We want the biaxial strain in the (001) plane that brings the volume per atom of BaCaTi2O6 (P4/mmm) to 12.313 Å³, give or take 0.030 Å³. Calculations with rigid-ion Morse, run in LAMMPS, are used to find it. Runs can only be done at 0, +1.5, +3 and +4.5 %. Nothing in between is available.

Starting at 0 %, the result is 12.113 Å³. +3 % was chosen next because stretching a crystal usually gives it more volume and the last value was too low. It comes out at 12.496 Å³.

By a linear estimate the target sits at about +1.6 %, so the next run is at the nearest available setting, +1.5 %. Result: 12.298 Å³. This meets the target of 12.313 Å³ to within the tolerance, and the search ends.